Objective: the biaxial strain in the (11-20) plane at which Ba2ZrTiS6 (P-3m1) has a density of 4.273 g/cm³, to within 0.010 g/cm³. Method: rev-vdW-DF2 as implemented in CP2K. Calculations are available only at the following settings: -3.6, -2.4, -1.2 and 0 %.

The search starts at 0 %, giving 4.136 g/cm³. The result so far is too low. Given that stretching a crystal usually lowers its density, -2.4 % is chosen next and yields 4.279 g/cm³. This meets the target of 4.273 g/cm³ within tolerance, and the search stops. Interpolation between runs gives exactly 4.273 g/cm³ at about -2.30 %.